**Which of the films with (110) faces meets an ionisation energy target**

The search covers 14 films with (110) faces. Sought: an ionisation energy of 8.43 eV within 0.10 eV, calculated with r2SCAN in VASP, one candidate per run.

Band gap of each candidate, from earlier calculations:

```
candidate        crystal structure             film  band gap (eV)
Al2AsP(110)                 Pmn2_1            3.4 Å            3.0
SnSiO4(110)                 C222_1           10.2 Å            3.2
NaI(110)                 rock salt           11.3 Å            3.9
SiO2(110)                   rutile           14.8 Å            4.7
ZrTiO4(110)                   C2/m            3.7 Å            4.3
Si3Sn(110)                    C2/m  7.7 Å, H-capped            1.9
AlInP2(110)                  I-42d            6.0 Å            1.0
ZnSnAs2(110)                 I-42d            8.3 Å            0.7
SiGe(110)              zinc blende  9.8 Å, H-capped            1.3
LuVO4(110)                I4_1/amd           10.0 Å            3.1
AlPO4(110)                  C222_1           10.2 Å            6.0
AgInTe2(110)                 I-42d            4.5 Å            2.0
Cs2NaInCl6(110)              Fm-3m           11.1 Å            3.6
TiO2(110)                 I4_1/amd            4.0 Å            2.3
```

Guide for the search: in films with (110) faces, earlier results pair a larger band gap mostly with a higher ionisation energy.

First candidate: AgInTe2(110), with an ionisation energy of 5.66 eV. Since the value is below the target, ZrTiO4(110) follows, with its larger band gap of 4.3 eV. It gives 7.68 eV. The last two results, joined by a straight line, place the target near a band gap of 5.2 eV. Of the remaining candidates, SiO2(110) (4.7 eV) is closest. Result 8.26 eV. Being below the target, this result points to a crystal with a larger band gap. AlPO4(110), whose band gap is 6.0 eV, gives 8.46 eV. The target was 8.43 eV, and this crystal meets it. Search stopped after four runs.